**Worked example: the pressure at which MoSn2Se4S2 (P-3m1) reaches a given density**

The task is to find the pressure at which MoSn2Se4S2 (P-3m1) has a density of 6.10 g/cm³, within 0.03 g/cm³. Each trial is a rev-vdW-DF2 calculation in VASP. The calculations can be carried out only at the following settings: 0, 1.5, 3 and 4.5 GPa.

Starting at 0 GPa, the result is 5.71 g/cm³. Our value is too low at this stage. Since pressure raises the density, the next setting to try is 1.5 GPa, and it gives 5.94 g/cm³. The straight line through the last pair of points crosses the target at about 2.5 GPa, so the next run is at 3 GPa, the nearest setting. It yields 6.12 g/cm³. This lies within the tolerance, so we are finished after three runs.

The table that follows lists each run in turn, in the order in which it was made.

| pressure (GPa) | density (g/cm³) |
|---|---|
| 0 | 5.71 |
| 1.5 | 5.94 |
| 3 | 6.12 |